Finding the biaxial strain in the (001) plane that gives Zr2HfTiO8 (Pm) a chosen band gap

The question here is at which biaxial strain in the (001) plane the band gap of Zr2HfTiO8 (Pm) reaches 3.284 eV, within 0.020 eV. We answer it with PBEsol calculations in VASP 6.6.1. The list of possible settings is short: -3, -1.5, 0, +1.5 and +3 %. Nothing outside that list can be run.

First we try -1.5 %. The result is 3.431 eV. The value is above the target, and one point doesn't show us the direction. A second run at 0 % gives 3.331 eV. We moved in the right direction but fell short. The next run is further on, at +1.5 %, and gives 3.239 eV. The settings 0 % and +1.5 % are next to each other, and the target of 3.284 eV falls between their results. Neither is close enough. The better of the two is +1.5 %, giving 3.239 eV. If we join the two results with a straight line, it reaches the target at about +0.8 %.

Laid out in order, the runs look like this.

```
strain (%),band gap (eV)
-1.5,3.431
0,3.331
1.5,3.239
```